### Finding the volume per atom that gives Pd (bcc) its desired pressure

The aim here is to find the volume per atom at which Pd (bcc) attains a pressure of -6.3 GPa, to within 0.2 GPa. The answer comes from calculations with LDA, run in the unnamed plane-wave code. Within this study, a crystal can be computed at 13.139, 13.709, 14.281, 14.614, 14.7, 14.714, 14.853, 15.423 and 17.315 Å³ only.

Starting at 13.139 Å³ gives a value of 22.9 GPa. It is well established that a smaller volume means a higher pressure. As the current result was too high, the setting 13.709 Å³ was the sensible next choice, and it returned 10.0 GPa. The two latest results, joined by a straight line, suggest about 14.429 Å³. At 14.281 Å³, the closest available value, the calculation gives 0.0 GPa. A straight line through the last two runs reaches the target at about 14.641 Å³. The nearest available setting is 14.614 Å³, which gives -5.2 GPa. Drawing a straight line through the last two points places the target near 14.684 Å³. The run is made at 14.7 Å³, the nearest possible setting, and returns -5.8 GPa. A linear estimate from the two most recent results points to roughly 14.772 Å³. The closest setting that can be used is 14.714 Å³, and it yields -6.4 GPa. The result falls within the tolerance, which concludes the search.

The runs described above are gathered here in a single table, arranged in the order of their execution.

| volume per atom (Å³) | pressure (GPa) |
|---|---|
| 13.139 | 22.9 |
| 13.709 | 10.0 |
| 14.281 | 0.0 |
| 14.614 | -5.2 |
| 14.7 | -5.8 |
| 14.714 | -6.4 |